The aim here is to find the strain along [001] under uniaxial stress at which TiRuO4 (P-42_1m) has a uniaxial stress of −2.14 GPa to within 0.20 GPa. We address this with r2SCAN in the unnamed code. Runs are available at -1, -0.5, +0.5 and +1 % and at no other settings.

At +0.5 %, the starting point, the result is 0.77 GPa. The value so far is too high. Since more stretching needs more tensile stress, the next run moved to −1 %, which gave −2.03 GPa. This meets the target of −2.14 GPa within the tolerance, which concludes the search.